Finding the biaxial strain in the (110) plane that gives Li6MgF8 (Fm-3m) its target volume per atom

We want the biaxial strain in the (110) plane at which the volume per atom of Li6MgF8 (Fm-3m) comes to 9.206 Å³, give or take 0.030 Å³. Calculations with PBEsol in Quantum ESPRESSO 7.5 should tell us. The settings available for runs are -2, -1, 0, +1 and +2 %, and only those.

Starting point: 0 %, which gives 9.064 Å³.

So far the result is too low. We know that stretching a crystal usually gives it more volume, so that points to +1 % as the next setting. It gives 9.202 Å³. That result is within the tolerance, which wraps up the search after two runs.